At which biaxial strain in the (001) plane does the Poisson's ratio of GaAs (zinc blende) reach 0.2222, within 0.0020? Calculations with PBEsol in Quantum ESPRESSO answer this. Calculations are available only at the following settings: 0, +1.5, +3 and +4.5 %.

At 0 %, the first calculation gives 0.2464. Since the first run already sat at one end of the range of settings and its value was too high, the remaining candidates all lie on one side of it. Of these, +3 % comes next, and it gives 0.2224. The search therefore ends after two runs, since the result is within the tolerance.